We seek the share of Ga replaced by Al at which the lattice parameter a of GaAs (zinc blende) reaches 5.6794 Å within 0.0004 Å, using calculations with PET-MAD-S 1.6 in UPET. The accessible settings are limited to 0, 25, 50, 75 and 100 %.

The calculation at 25 % comes first and gives 5.6744 Å. Too low, but with one run the direction is unknown. A second run at 75 % gives 5.6796 Å.

The result matches the target of 5.6794 Å within tolerance, and no further runs are needed. Interpolation between the runs places exactly 5.6794 Å at about 73.1 %.